I want the biaxial strain in the (110) plane at which the volume per atom of AlNi (CsCl type) reaches 11.23 Å³, within 0.02 Å³. I calculate it with EAM in LAMMPS. Only -1.6, -0.8, 0, +0.8 and +1.6 % can be computed, so I stay with those.

Starting point 0 %. Result: 11.36 Å³.

So far the result is too high. I know that stretching a crystal usually gives it more volume. That points to -0.8 %, and there I got 11.23 Å³. This result is within the tolerance, so no further runs are needed.